Searching among films that contain gallium for a chosen work function

One at a time, 8 films that contain gallium are examined with PBEsol in VASP to find a crystal whose work function comes to 5.0 eV, within 0.1 eV. Earlier calculations provide the mean nearest-neighbour distance of each candidate, as listed below.

```
candidate,crystal structure,film,mean nearest-neighbour distance (Å)
GaAlSb2(010),Cm,8.3 Å,2.7142
AlGaSbP(11-20),R3m,6.2 Å,2.4312
Al3GaNi2(100),–,"13 Å, Ga at the surface",2.4832
MnGaNi2(100),I4/mmm,5.6 Å,2.4400
LaGaSi(11-20),–,"8 Å, Si at the surface",2.6969
Sc2HfNbGa4(110),–,"8 Å, Hf at the surface",2.8380
GaNiIrBi(100),Pmn2_1,5.9 Å,2.4983
Ga3SbAsP(010),Imm2,6.1 Å,2.4353
```

The choice of candidates is guided by a trend seen in earlier results for films that contain gallium, in which a larger mean nearest-neighbour distance is mostly accompanied by a smaller work function.

1. The first candidate is Ga3SbAsP(010), whose work function comes out as 4.8 eV.
2. The result falls short of the target, and the search turns to a smaller mean nearest-neighbour distance. The choice is AlGaSbP(11-20), at 2.4312 Å, which yields 5.0 eV.

That matches the target of 5.0 eV, so this crystal is the one being looked for.